The aim was to find the biaxial strain in the (001) plane that brings the minimum optical phonon frequency of NaTi2BiO6 (P4mm) to 30.13 cm⁻¹, within a tolerance of 2.00 cm⁻¹, on the basis of LDA calculations carried out in VASP. Runs can be carried out only at 0, +0.5, +1 and +1.5 %, with no intermediate settings.

At +0.5 %, the initial run returns 44.17 cm⁻¹. Being too high, this value called for a second run to establish the direction, and at +1 % we find 34.59 cm⁻¹. The value approaches the target but does not yet reach it. Going further, to +1.5 %, gives 22.21 cm⁻¹. The search ends without a setting inside the tolerance. The neighbouring settings +1 % and +1.5 % give results on either side of 30.13 cm⁻¹, and of these, +1 % is the closer, with 34.59 cm⁻¹. Linear interpolation between the two gives about +1.18 % for the target.